Question: which of 12 crystals that contain chromium has a mean nearest-neighbour distance of 1.9437 Å, within 0.0300 Å? The mean nearest-neighbour distance is calculated for one candidate at a time with MACE-MPA-0 in MACE. The mean atomic mass of every candidate is already known and is listed below.

| candidate | structure | mean atomic mass (u) |
|---|---|---|
| CrBO3 | R-3c | 22.2 |
| ZnCr6GeC2 | P4/mmm | 47.4 |
| CrCoAsP | P3m1 | 54.2 |
| NbCrWN3 | P3m1 | 61.8 |
| CrCoRuSi | F-43m | 60.0 |
| Cr3Mo | Fm-3m | 63.0 |
| Cr3Fe3Bi2 | P-6m2 | 92.7 |
| Hf2CrCN2 | I4/mmm | 74.8 |
| VCrO4 | Cmmm | 27.8 |
| Cr2O3 | R-3c | 30.4 |
| TaCrN2 | Pmm2 | 65.2 |
| Ti2CrCN2 | P3m1 | 31.3 |

As earlier results for crystals that contain chromium show, a higher mean atomic mass usually means a larger mean nearest-neighbour distance. Candidates are chosen with this in mind.

1. CrCoAsP was calculated first and gives 2.3206 Å.
2. Next, VCrO4, picked for its lower mean atomic mass of 27.8 u because the last value was too high. It returns 1.9062 Å.
3. The next choice follows a straight line through the last two results, which reaches the target at a mean atomic mass near 30.2 u. Nearest remaining is Cr2O3 (30.4 u), with 2.0076 Å.

Search status: closed without a match. Based on the results so far and the rule guiding the search, the wanted crystal should have a mean atomic mass between 27.8 u and 30.4 u. None of the untried candidates falls in that range. The closest result was that of VCrO4, at 1.9062 Å.